# Computational search for a given maximum atomic spin moment in crystals that contain gold

From a set of 9 crystals that contain gold, a crystal with a maximum atomic spin moment of 3.6 μB, within 0.1 μB, is to be found by successive r2SCAN+rVV10 calculations with VASP 6.6.1. Prior to these calculations, all structures were relaxed with PBEsol.

The following table lists the candidates together with their density of states near the Fermi level, taken from earlier calculations.

| candidate | structure | DOS within 0.2 eV of the Fermi level (states/eV per atom) |
|---|---|---|
| FeNi2Au | R-3m | 0.857 |
| Mn3Zn2Au | Cmmm | 0.434 |
| MnZn2Au | P4/mmm | 0.490 |
| Zn2CrAu | P4/mmm | 0.305 |
| FeNi2Au | Pmma | 0.677 |
| Ni2Au | Immm | 1.196 |
| TbInAu2 | Heusler | 0.536 |
| Zn2CoAu | P4/mmm | 0.436 |
| Co3Au3Sn2 | Amm2 | 0.597 |

Candidates are selected on the basis that, for crystals that contain gold, earlier results mostly link a higher density of states near the Fermi level with a smaller maximum atomic spin moment.

FeNi2Au (Pmma) is calculated first and gives 3.3 μB. As the result is too low, Co3Au3Sn2 is calculated next, its density of states near the Fermi level of 0.597 states/eV per atom being lower. It yields 1.8 μB. This result for Co3Au3Sn2 runs counter to the rule of thumb, so the density of states near the Fermi level cannot be the sole determining factor. The search continues with the remaining candidates. A lower density of states near the Fermi level is sought next because the value is too low, and Zn2CrAu, with a density of states near the Fermi level of 0.305 states/eV per atom, gives 3.6 μB. A value of 3.6 μB is obtained for Zn2CrAu, which meets the target of 3.6 μB, and the search is concluded after three runs.